Which uniaxial strain along x gives Ru (hcp) a volume per atom of 14.05 Å³, within 0.03 Å³? Runs with PBE in the unnamed code settle it. The search is limited to -3, -2.5, -2, -1.5, -1, -0.5, 0, +0.5, +1, +1.5, +2, +2.5 and +3 %, as runs at other settings are not possible.

The first run, at 0 %, gives 13.78 Å³. So far the result is too low. Because stretching a crystal usually gives it more volume, the search moves to +3 %, which gives 14.19 Å³. A straight line through the two latest runs points to about +1.98 %. The run at +2 %, closest to it, gives 14.05 Å³. That result is close enough to 14.05 Å³. The search stops after three runs.